**Search for the biaxial strain in the (0001) plane that gives GaInP2 (R3m) a target density**

The biaxial strain in the (0001) plane is to be found at which GaInP2 (R3m) has a density of 4.540 g/cm³, within 0.010 g/cm³. Calculations are done with PBE+D3(BJ) in CP2K. No settings other than -1.5, 0, +1.5 and +3 % are available for runs.

The search begins at 0 %, which gives 4.448 g/cm³. So far the result is too low. It is known that stretching a crystal usually lowers its density. The next setting was therefore -1.5 %, which gave 4.545 g/cm³. This is close enough to the target. The search was completed in two runs.